Searching over the pressure for a target Fermi velocity in Al2CoNi (P4/mmm)

In this example we ask at which pressure the Fermi velocity of Al2CoNi (P4/mmm) reaches 4.143 ×10⁵ m/s, within 0.010 ×10⁵ m/s. We answer the question with calculations using LDA in Quantum ESPRESSO. Only the settings 0, 4, 8, 12 and 16 GPa are available for the calculations.

Our starting point is 0 GPa, which gives 3.970 ×10⁵ m/s.

With the first run at an end of the range and its result too low, the remaining candidates lie on one side. 8 GPa is run next and gives 4.093 ×10⁵ m/s.

A linear estimate from the last two runs places the target near 11.3 GPa. The closest setting we can use is 12 GPa, and there the result is 4.150 ×10⁵ m/s.

Since this value is close enough to the target of 4.143 ×10⁵ m/s, the search is complete. It took three runs.